We look for the share of Ga replaced by Al that gives GaIr (CsCl type) a mean nearest-neighbour distance of 2.601 Å, within 0.001 Å. Each run is a PET-OMAD-S calculation in UPET 0.3.1. Runs were possible at a fixed set of settings only. These were 0, 25, 50, 75 and 100 %.

The search begins at 100 %, with a result of 2.589 Å. The first run sat at one end of the range of settings, and its value was too low. That leaves only settings on one side. The next run uses 50 %. It gives 2.601 Å. That is within the tolerance, and the search ends.